At which biaxial strain in the (100) plane does the strain normal to the plane of IrWO6 (P4/mmm) come to 0.44 %, within 0.08 %? We answer this with calculations using PBE in GPAW. Runs are possible only at -1, -0.5, +0.5 and +1 %, and the search therefore stays within this set.

We start at +0.5 % and obtain -0.39 %. The current value is too low. Since a crystal that is stretched in a plane usually gets thinner across it, the search moves to -0.5 %, which gives 0.40 %. This is close enough to the target of 0.44 %, and the protocol ends after two runs.